For GaPSe4 (I-4), the biaxial strain in the (001) plane is sought at which the volume per atom equals 27.574 Å³ to within 0.050 Å³. The runs use PET-OMat-S in UPET. Calculations can be done at -3.6, -2.4, -1.2 and 0 % and at no other setting.

The first value, obtained at 0 %, is 28.210 Å³. It is known that stretching a crystal usually gives it more volume. With the current value too high, the search continues at −2.4 %, which yields 27.547 Å³. The result lies close enough to 27.574 Å³, so the search stops after two runs. An interpolation between runs puts the exact value of 27.574 Å³ at about −2.30 %.